Our task is to find the strain along [010] under uniaxial stress at which Ga2BP3 (Cmc2_1) has a volume per atom of 16.74 Å³, within 0.02 Å³. Calculations with PBEsol, run in ABINIT, will answer it. The choice is restricted to -1.5, -0.75, 0, +0.75 and +1.5 %, since these are the only settings at which a run can be made.

At +1.5 %, the starting point, the result is 16.97 Å³. So far the value is too high. Physics gives a clear hint here: stretching a crystal usually gives it more volume. Following that hint, we move to 0 % and obtain 16.81 Å³. A straight line through the last two runs reaches the target at about -0.66 %. The nearest setting available is -0.75 %, which gives 16.73 Å³. This meets the tolerance, and no further runs are needed.